Biaxial strain in the (0001) plane as a control of the mean nearest-neighbour distance in CuAu2 (P-3m1)

The aim is the biaxial strain in the (0001) plane that brings the mean nearest-neighbour distance of CuAu2 (P-3m1) to 2.691 Å within 0.002 Å. The calculations use SevenNet-l3i5 in SevenNet 0.13.0. Calculations are available only at -0.75, 0, +0.75 and +1.5 %.

A first run at 0 % returns 2.687 Å. Since the result falls short of the target and the direction of change is not yet known, a second run follows at +1.5 %, yielding 2.673 Å.

Drawing a straight line through the last two results gives about −0.43 % for the target. At −0.75 %, the nearest setting available, the result is 2.696 Å. Between −0.75 % and 0 %, two adjacent settings, the result passes through 2.691 Å without either run falling within the tolerance. The search thus ends without a match. The nearest result, 2.687 Å, belongs to 0 %, and interpolation places the target at about −0.33 %.